Finding the pressure that gives AlBiO3 (cubic perovskite) a chosen density

The target is a density of 9.29 g/cm³ for AlBiO3 (cubic perovskite), within 0.02 g/cm³, and the variable to adjust is the pressure. Each run was a calculation with PBEsol+D3(BJ) in GPAW. The calculations were limited to the settings 0, 2, 4, 6 and 8 GPa. Any answer therefore refers to one of these values rather than to a point in between.

I started at 0 GPa, which gives 9.04 g/cm³. It is known that pressure raises the density. As the result up to this point was too low, this pointed towards 2 GPa, which gave 9.12 g/cm³. A straight line through the last two runs reaches the target at about 6.2 GPa. The nearest available setting is 6 GPa, which gives 9.28 g/cm³. This is within the tolerance, so the search ended here.